Task: among 13 crystals of two elements, find one whose volume per atom is 39.225 Å³, within 0.700 Å³. Candidates are computed one after another. We use PET-OMat-S in UPET. The table below lists the known mean atomic mass of each candidate.

| candidate | mean atomic mass (u) |
|---|---|
| SnC3 (P-4m2) | 38.69 |
| Al7Ag (P-6m2) | 37.09 |
| LaH2 (rutile) | 46.98 |
| Ga3Rh (Cu3Au type) | 78.02 |
| AlSn2 (I4/mmm) | 88.13 |
| PdS2 (Pa-3) | 56.85 |
| Sr5Bi3 (P6_3/mcm) | 133.13 |
| InSb (Immm) | 118.29 |
| WP2 (C2/m) | 81.93 |
| Fe13Ni3 (P4/mmm) | 56.38 |
| VSi3 (I4/mmm) | 33.80 |
| PdSb (zinc blende) | 114.09 |
| CuPt (P4/mmm) | 129.31 |

The choice rests on earlier results for crystals of two elements. There, a higher mean atomic mass mostly comes with a larger volume per atom.

1. The first candidate is PdS2. Its volume per atom comes out as 17.555 Å³.
2. This is too low. So a crystal with a higher mean atomic mass comes next. That is Sr5Bi3, with a mean atomic mass of 133.13 u. It gives 39.372 Å³.

The search ends with Sr5Bi3. Its value, 39.372 Å³, meets the target. It took two runs.